## Finding the biaxial strain in the (001) plane that gives AlGaN2O8 (C2) a target density

This page tracks a search for the biaxial strain in the (001) plane that brings the density of AlGaN2O8 (C2) to 3.060 g/cm³ within 0.006 g/cm³, with each run done in SevenNet at the SevenNet-0 level. Because runs can only be done at -1.6, -0.8, 0, +0.8 and +1.6 %, the question has to be settled at one of these settings.

At +1.6 %, the first calculation yields 3.047 g/cm³.

Our current value is too low. Physics points the way here: stretching a crystal usually lowers its density. Following that, we moved to 0 % and obtained 3.112 g/cm³.

Because the runs at 0 % and +1.6 % lie on either side of the target, we run at +0.8 % next and obtain 3.079 g/cm³.

The search ends without a setting that meets the tolerance. The target of 3.060 g/cm³ lies between the results for the neighbouring settings +0.8 % and +1.6 %, but neither comes close enough. The nearer of the two is +1.6 %, with 3.047 g/cm³, and a straight line between the two results reaches the target at about +1.28 %.